We search for the thickness of a film with (11-20) faces at which the mean nearest-neighbour distance of NaS (P6_3/mmc) reaches 2.4699 Å within 0.0020 Å, computing each run with SevenNet-l3i5 in SevenNet. The setup permits runs at 4.5, 6.8, 9 and 11.3 Å. No intermediate or further settings enter the calculation.

We start at 4.5 Å and obtain 2.4426 Å. The value from the first run is too low. That run used an extreme setting, so the search moves to the one side left open and tries 9 Å. The result is 2.4698 Å. The result meets the target of 2.4699 Å within the tolerance, so the search stops here.